At what pressure does the minimum direct gap of YScAlN3 (I4mm) reach 0.390 eV, to within 0.009 eV? In this example we answer that question with PBE calculations in VASP 6.6.1. We are limited to a fixed set of settings here, namely 0, 3, 6, 9 and 12 GPa, so no other values can be chosen.

We begin at 0 GPa, which gives 0.581 eV. Our first run sat at one end of the range of settings, and the value it gave was too high. The only way forward is towards the other end, so we try 6 GPa next and obtain 0.481 eV. Using a linear estimate based on the last two runs, the target should lie at about 11.5 GPa. We try 12 GPa, the nearest available setting, which gives 0.395 eV. That falls within the tolerance, and the search is complete.